## Finding a crystal with a given band gap among crystals that contain bromine

Here is our question. Which of 11 crystals that contain bromine has a band gap of 1.86 eV, within 0.10 eV? We calculate the band gap for one candidate at a time, using MS2 in GPAW. Before these calculations, the structures were relaxed. The method used for that step was PBEsol.

Here are the candidates with their mean atomic mass. These values are known in advance.

| candidate | mean atomic mass (u) |
|---|---|
| Tl3IBr2 (P-6m2) | 149.97 |
| CsRbZn2Br6 (P-6m2) | 82.86 |
| Li2BrCl (P3m1) | 32.31 |
| K3IBr2 (P-6m2) | 67.33 |
| CsPbBr3 (cubic perovskite) | 115.96 |
| Ca2Br3Cl (Pm) | 59.22 |
| CaBr2 (Pnnm) | 66.63 |
| TlBr (rock salt) | 142.14 |
| Ag3IBr2 (P-6m2) | 101.72 |
| Cs2CdPbBr6 (Fm-3m) | 106.49 |
| RbZnBr3 (P6_3/mmc) | 78.11 |

Here is a useful pattern from earlier results. Among crystals that contain bromine, the band gap is mostly smaller when the mean atomic mass is higher. This guides the search.

1. First we calculate CaBr2. The result is 5.22 eV.
2. The result is above what we want. We turn to TlBr, which has a higher mean atomic mass of 142.14 u. Its calculation gives 2.07 eV.
3. By a straight line through the last two points, the target lies near 147.17 u in mean atomic mass. Tl3IBr2 (149.97 u) is nearest and gives 1.84 eV.

That is a match. The crystal meets the target of 1.86 eV, and the search ends after three runs.